We look for the share of Sr replaced by Ba that brings the entropy at 298 K of SrCl2 (fluorite) to 38.1 J/(K·mol of atoms), with a tolerance of 0.1 J/(K·mol of atoms). Each run uses PBEsol in Quantum ESPRESSO. Only the settings 0, 25, 50, 75 and 100 % are available for runs.

Run one uses 75 % and returns 40.0 J/(K·mol of atoms). The value is above the target. A single run gives no direction, so you try 50 % next and get 39.4 J/(K·mol of atoms). The result approaches the target without reaching it, so 0 % comes next and gives 38.1 J/(K·mol of atoms). That meets the target within the tolerance. The search ends here, after three runs.